The question was at which pressure the lattice parameter a of MnBi (NiAs type) reached 4.13 Å, within 0.01 Å. We answered it with revTPSS calculations in VASP. We could run the calculations at 0, 1.5, 3, 4.5 and 6 GPa and at no other settings.

At 4.5 GPa, the first run gave 4.16 Å. So far the result was too high. It is known that pressure usually shortens the lattice parameters. That pointed to 6 GPa as the next setting. The run gave 4.13 Å. The run at 6 GPa gave 4.13 Å and met the target. We stopped after two runs.